### Screening crystals of three elements by minimum direct gap

Among 11 crystals of three elements, the one with a minimum direct gap of 0.45 eV, within 0.10 eV, is sought. The minimum direct gap is calculated for one candidate at a time, with LDA in VASP 6.6.1. The crystal structures were relaxed beforehand with HSE06. This is a different method. The mean atomic mass of each candidate is available beforehand. It is shown here.

```json
[
  {"candidate": "Al2GeSe (I-42d)", "mean atomic mass (u)": 51},
  {"candidate": "RhSbS (P2_13)", "mean atomic mass (u)": 86},
  {"candidate": "Sr2MgSb2 (Cmc2_1)", "mean atomic mass (u)": 89},
  {"candidate": "MgSnO3 (R-3)", "mean atomic mass (u)": 38},
  {"candidate": "TiSiO4 (F-43m)", "mean atomic mass (u)": 23},
  {"candidate": "SnSiO4 (F-43m)", "mean atomic mass (u)": 35},
  {"candidate": "Ag2MoO4 (spinel)", "mean atomic mass (u)": 54},
  {"candidate": "ScBN2 (P3m1)", "mean atomic mass (u)": 21},
  {"candidate": "SrTa2O6 (P-31m)", "mean atomic mass (u)": 61},
  {"candidate": "Au2MoO4 (spinel)", "mean atomic mass (u)": 79},
  {"candidate": "Zn2HgS3 (P1)", "mean atomic mass (u)": 71}
]
```

For crystals of three elements, earlier results indicate that a higher mean atomic mass mostly goes with a smaller minimum direct gap. The candidates are chosen with this in mind.

The first choice is Ag2MoO4, with a result of 1.82 eV.

The value is too high. The next candidate, Au2MoO4, has a higher mean atomic mass (79 u). For it, 0.39 eV is obtained.

The target of 0.45 eV is met by this crystal. The search stops here.